The density of LiF (rock salt) as a function of pressure

At which pressure does the density of LiF (rock salt) come to 2.80 g/cm³, within 0.01 g/cm³? We answer this with calculations using PBE+D3(BJ) in Quantum ESPRESSO 7.5. Calculations were possible only at 0, 1.5, 3, 4.5 and 6 GPa.

The first run, at 0 GPa, gives 2.71 g/cm³.
The value so far is too low. Since pressure raises the density, the next setting should lie on the side that corrects this, so we try 1.5 GPa, which gives 2.76 g/cm³.
Drawing a straight line through the last two results, we expect the target at about 2.7 GPa. The nearest setting we can use is 3 GPa. It gives 2.81 g/cm³.
The result is within the tolerance, so the search is complete after three runs in total.

The runs discussed so far are summarised below in the order in which they were performed.

<table>
<tr><th>pressure (GPa)</th><th>density (g/cm³)</th></tr>
<tr><td>0</td><td>2.71</td></tr>
<tr><td>1.5</td><td>2.76</td></tr>
<tr><td>3</td><td>2.81</td></tr>
</table>